Calculations with PBE+D3(BJ) in GPAW 26.7.0 are made one candidate at a time to find which of 11 films that contain sulfur has an electron affinity of 4.082 eV, within 0.070 eV. All structures were relaxed with PBEsol before these calculations.

Values of band gap for all candidates are available from previous calculations:

| candidate | crystal structure | film | band gap (eV) |
|---|---|---|---|
| Na4Ag2S3(111) | – | 11 Å, Ag at the surface | 0.76 |
| LuCuS2(11-20) | P3m1 | 7.6 Å | 1.73 |
| Na2S(111) | – | 11 Å, Na at the surface | 2.45 |
| Cd2SeS(11-20) | P3m1 | 6.3 Å | 1.96 |
| Zn3Se2S(100) | Cmc2_1 | 5.9 Å | 2.58 |
| Si2SO3(0001) | – | 7 Å, S at the surface | 2.93 |
| Cd4Se3S(10-10) | – | 15 Å, S at the surface | 1.18 |
| Mg3ZnS4(11-20) | P-6m2 | 10.6 Å | 2.19 |
| Na2CdSnS4(001) | I-42m | 6.6 Å | 0.69 |
| C5S2O8(0001) | – | 8 Å, S at the surface | 2.52 |
| In2CuAgS4(100) | I-4 | 5.6 Å | 0.86 |

The choice of candidates follows a trend seen in earlier results for films that contain sulfur, where a larger band gap mostly goes with a smaller electron affinity.

Candidate 1 is Zn3Se2S(100), and the result is 3.491 eV. With the result too low, the search turns to a smaller band gap. Mg3ZnS4(11-20), with 2.19 eV, gives 3.563 eV. Too low. Moving to a smaller band gap, the next candidate is LuCuS2(11-20) (1.73 eV), with a result of 2.946 eV. With LuCuS2(11-20), the result moved away from the target instead of toward it. The band gap evidently does not account for everything, and the search continues. Since the value falls short of the target, a crystal with a smaller band gap is chosen next. This is In2CuAgS4(100), at 0.86 eV, which gives 4.118 eV. This crystal therefore meets the criterion, and the search stops after four runs.